Locating the biaxial strain in the (0001) plane at which CaZn2As2 (P-3m1) reached the desired minimum direct gap

Calculations with LDA in CP2K 2026.2 were made to find at which biaxial strain in the (0001) plane the minimum direct gap of CaZn2As2 (P-3m1) would come to 0.772 eV, with a tolerance of 0.020 eV. The calculations started from structures that had already been relaxed with PBEsol. No settings other than -3, -2, -1 and 0 % could be used for the runs.

The value obtained in the first run, at 0 %, was 0.391 eV. The opening run sat at the limit of the available settings and fell short of the target. With every remaining setting lying on one side, -2 % followed and gave 0.698 eV. Moving further in the same direction, to -3 %, gave 0.773 eV, since the last step had not gone far enough. It fell within the tolerance, so the search stopped at this point.